At which biaxial strain in the (11-20) plane does the density of HfNb2CN2 (P3m1) reach 9.87 g/cm³, within 0.02 g/cm³? You answer this with PET-OMat-S calculations in UPET. Only the settings -2, -1, 0, +1 and +2 % are available for runs.

The first run, at -2 %, gives 9.99 g/cm³. The current value is too high. From physics we know that stretching a crystal usually lowers its density, so 0 % is the sensible next choice. It yields 9.76 g/cm³.

A straight line through the last two runs reaches the target at about -1.0 %. The nearest available setting is -1 %, which gives 9.88 g/cm³. This lies within the tolerance, so the search stops.